For Si7C3 (R3m), the biaxial strain in the (0001) plane is sought at which the mean nearest-neighbour distance comes to 2.011 Å, with a tolerance of 0.001 Å. Each run is an MEAM calculation in LAMMPS. Calculations are available only at -1.5, -0.75, +0.75 and +1.5 %.

Beginning at +0.75 %, the calculation returns 2.019 Å.

So far the value is too high. It is known that stretching a crystal usually moves its atoms apart. The next run accordingly used -1.5 % and obtained 2.006 Å.

A linear estimate from the last two runs places the target near -0.63 %. The closest setting that can be used is -0.75 %, and it yields 2.010 Å.

This satisfies the tolerance around the target 2.011 Å, and the search concludes after three runs.

The following table summarises every run discussed above, listed in the order of execution.

```
strain (%)  mean nearest-neighbour distance (Å)
0.75                                      2.019
-1.5                                      2.006
-0.75                                     2.010
```